Searching crystals of space group Pnnm for a target mean nearest-neighbour distance

Which of 15 crystals of space group Pnnm has a mean nearest-neighbour distance of 2.27 Å, within 0.04 Å? We calculate the mean nearest-neighbour distance candidate by candidate with MACE-MPA-0 in MACE.

The candidates and their known mean atomic mass are:

\begin{tabular}{lr}
\hline
candidate & mean atomic mass (u) \\
\hline
MgB2C2 & 13.99 \\
VS2 & 38.35 \\
FeTe2 & 103.68 \\
CoSb2 & 100.82 \\
RuSe2 & 86.34 \\
FeSe2 & 71.26 \\
InSe & 96.90 \\
CrB4 & 19.05 \\
Mg3B2O6 & 17.32 \\
AlH3 & 7.50 \\
Pd2B & 74.55 \\
Hf2N & 123.66 \\
Sr2LiGe3 & 66.68 \\
KNa2AuO2 & 52.34 \\
FeS2 & 39.99 \\
\hline
\end{tabular}

Among crystals of space group Pnnm, a higher mean atomic mass mostly goes with a larger mean nearest-neighbour distance, according to earlier results. We use this to pick the next candidate.

1. We begin with MgB2C2 and find 1.71 Å.
2. To raise the result, we pick FeSe2, whose mean atomic mass is higher at 71.26 u. The calculation gives 2.35 Å.
3. Drawing a straight line through the last two results, we expect the target at a mean atomic mass of about 64.10 u. The nearest candidate left is Sr2LiGe3 (66.68 u), which yields 2.80 Å.
4. The result for Sr2LiGe3 moves away from the target, against the rule of thumb. The mean atomic mass is not all that counts. We continue the search. Since the result is too high, we go to a lower mean atomic mass: Mg3B2O6, at 17.32 u, gives 1.58 Å.
5. From a linear estimate through the last two points, the target lies at a mean atomic mass of about 45.24 u. FeS2, at 39.99 u, comes closest and returns 2.22 Å.
6. Since the result is too low, we go to a higher mean atomic mass: KNa2AuO2, at 52.34 u, gives 2.25 Å.

With its value inside the tolerance around the target of 2.27 Å, this crystal completes the search after six runs.